Picking a crystal by its Fermi velocity from crystals that contain palladium

The question is which of 9 crystals that contain palladium has a Fermi velocity of 3.14 ×10⁵ m/s, to within 0.30 ×10⁵ m/s. To answer it, we calculate the Fermi velocity candidate by candidate, using vdW-DF-C09 in SIESTA 5.4.2. Each candidate's volume per atom is known from earlier calculations, as shown in this table:

| candidate | structure | volume per atom (Å³) |
|---|---|---|
| CoPdSeO | R3m | 13.94 |
| CoCuPdSn | P3m1 | 15.95 |
| InAu2Pd | P4/mmm | 17.37 |
| TiPd | CsCl type | 15.40 |
| PdBi2 | I4/mmm | 24.60 |
| PdBi | NiAs type | 22.58 |
| PdSi2 | fluorite | 16.35 |
| NiPdBi2 | P-3m1 | 21.01 |
| PdSb | NiAs type | 20.69 |

Here is a helpful pattern from earlier results: among crystals that contain palladium, the volume per atom and the Fermi velocity mostly rise together. So we let the volume per atom guide our choice. We start with InAu2Pd. Its Fermi velocity comes out as 7.11 ×10⁵ m/s. Too high. So we look for a smaller volume per atom and choose CoPdSeO, at 13.94 Å³. Its result is 1.78 ×10⁵ m/s. A straight line through the last two results puts the target at a volume per atom of about 14.82 Å³. Of the crystals left, TiPd comes nearest, with 15.40 Å³, and it gives 3.69 ×10⁵ m/s. This search ends without finding the crystal we wanted. According to the results so far and the rule we used to choose candidates, its volume per atom should lie between 13.94 Å³ and 15.40 Å³. None of the untried candidates has a volume per atom in that range. Over all three runs, the closest result was the one for TiPd, at 3.69 ×10⁵ m/s.